My aim was to find the share of As replaced by Si for which the lattice parameter a of Ga3InAs4 (P-43m) comes to 5.764 Å with an accuracy of 0.002 Å. I did this with r2SCAN in VASP. The settings available to me were 0, 6.25, 12.5 and 25 %, and no others.

For a starting point I chose 12.5 %. This gave 5.770 Å. The value was above the target, but with only one run I did not know in which direction to change the setting. I therefore tried 6.25 % next and got 5.775 Å. A linear estimate from the last two runs put the target at about 20.0 %. I could not use that value exactly, so I ran 25 % instead and obtained 5.761 Å. My search ended without a suitable setting. The target of 5.764 Å falls between the results of 12.5 % and 25 %, and since these are neighbours, there is nothing in between to try. The closest result is 5.761 Å, for 25 %. Interpolating linearly, I would expect the target at about 20.8 %.